The question here is which of 9 point defects in crystals that contain selenium has a change in volume per atom of -3.3 %, within 0.2 %. We calculate the change in volume per atom one candidate at a time, with SevenNet-l3i5+D3(BJ) in SevenNet 0.13.0.

For reference, the candidates and their distances to the site's neighbours from earlier calculations are:

```
candidate  crystal structure                      defect  mean distance to neighbours (Å)
SiSe2                   Ibam                     12.5% B                           2.0844
MoTeSe                 P-6m2   W-doped, cell of 24 atoms                           2.7102
Al4TeSeS2               P3m1   P-doped, cell of 32 atoms                           2.3119
HgSe                  P3_221   S-doped, cell of 24 atoms                           2.4495
InSe                     R3m   C-doped, cell of 28 atoms                           2.0843
Mo4Te3Se5               P3m1  Bi-doped, cell of 36 atoms                           2.8215
Se                    P3_121  Bi-doped, cell of 27 atoms                           2.7824
GaCuSe2                I-42d  Mo-doped, cell of 32 atoms                           2.3913
WSeS                   P-6m2  Te-doped, cell of 48 atoms                           2.7076
```

In earlier results for point defects in crystals that contain selenium, the change in volume per atom was mostly larger where the distance to the site's neighbours was larger. We use that to pick the next candidate. First up is P-doped Al4TeSeS2. The calculation gives a change in volume per atom of 1.1 %. Above target. Going to a smaller distance to the site's neighbours, we calculate C-doped InSe (2.0843 Å) and get -3.2 %. That matches -3.3 % within the tolerance, so this crystal is the one, found after two runs.